# Bulk modulus across crystals of space group R3: locating a match

Which of 10 crystals of space group R3 has a bulk modulus of 52.39 GPa, within 6.00 GPa? Candidates are calculated one by one with PBEsol in VASP.

Candidates and their formation energy, from earlier calculations:

```
candidate      formation energy (eV/atom)
AlGa3S6                             -0.70
Cd2GeSnO6                           -1.48
ZrCdAu6Se6                          -0.24
NaLiGeTeO6                          -1.67
Al3GaO6                             -2.85
BaSr2Al3Si3H3                       -0.48
MgZnSn2O6                           -1.91
MgHfZnSnO6                          -2.46
ScAl2InS6                           -1.15
KHgAs3O6                            -1.17
```

For crystals of space group R3, a higher formation energy has mostly come with a lower bulk modulus in earlier results, and the choice uses this.

ScAl2InS6 comes first, with a bulk modulus of 91.54 GPa. Above target, so BaSr2Al3Si3H3 is chosen for its higher formation energy of -0.48 eV/atom. It yields 54.24 GPa. This is the crystal that was looked for.